Which of the crystals of four elements has the wanted density

Goal: among 12 crystals of four elements, one with a density of 3.071 g/cm³, within 0.100 g/cm³. The density is calculated per candidate with PBE in VASP. Each candidate's mean atomic mass is already available. The table lists it.

```
candidate   structure  mean atomic mass (u)
ZnCd3SO          P6mm                    75
Al2RuCN2       I4/mmm                    33
YMg2CdSe       I4/mcm                    66
ZnCd3Se2S2     Pmn2_1                    78
Ca2TiSiP4       P-42m                    35
Na2Li2ZrP2     I4/mmm                    30
Cs2PbI2Cl2     I4/mmm                   114
Al3SiNO          P2/m                    23
Al4BSbP2        I-42m                    38
ZrAl3B3N           P1                    27
AgSn2SeI3         R3m                   115
Na3GeBH2       P4/mmm                    22
```

Earlier results for crystals of four elements suggest a rule. Those with a higher mean atomic mass mostly show a higher density, and this steers the choice.

We start with Ca2TiSiP4 and obtain a density of 2.268 g/cm³. We need a higher value and therefore a higher mean atomic mass. The next candidate, YMg2CdSe (66 u), yields 3.125 g/cm³. This is the crystal the search was looking for.